Finding a wanted maximum zone-centre phonon frequency without LO shift among crystals of space group P3m1

Target: a maximum zone-centre phonon frequency without LO shift of 729 cm⁻¹, within 20 cm⁻¹. The candidates are 12 crystals of space group P3m1. Their maximum zone-centre phonon frequency without LO shift is calculated one by one with PET-OMAD-S in UPET.

For all candidates, the mean atomic mass is known in advance. The values follow.

```
candidate   mean atomic mass (u)
Ga6SbAs2P3                    65
MgHgS2                        72
MgHgTe2                      120
WMoC                          97
Hg2SeS                       128
InBSbN                        65
Ti2VCN2                       31
Si3Ge3Sn2                     67
Hf2TiCN2                      74
Al3PN2                        23
GaIn2Sb2P                     96
HfMoN                         96
```

Earlier results for crystals of space group P3m1 show a trend. Those with a higher mean atomic mass mostly have a lower maximum zone-centre phonon frequency without LO shift. This guides the choice. The rule applies only to crystals of space group P3m1.

HfMoN is calculated first. Its maximum zone-centre phonon frequency without LO shift is 572 cm⁻¹.

This lies below the target. The search moves to a lower mean atomic mass. The candidate is Hf2TiCN2 (74 u), and it gives 634 cm⁻¹.

The last two results define a straight line. It reaches the target at a mean atomic mass of roughly 40 u. Ti2VCN2, at 31 u, is the nearest remaining crystal. It yields 671 cm⁻¹.

Too low. The next pick is Al3PN2, whose mean atomic mass is lower, at 23 u. The result is 716 cm⁻¹.

This is the crystal sought. The search is complete.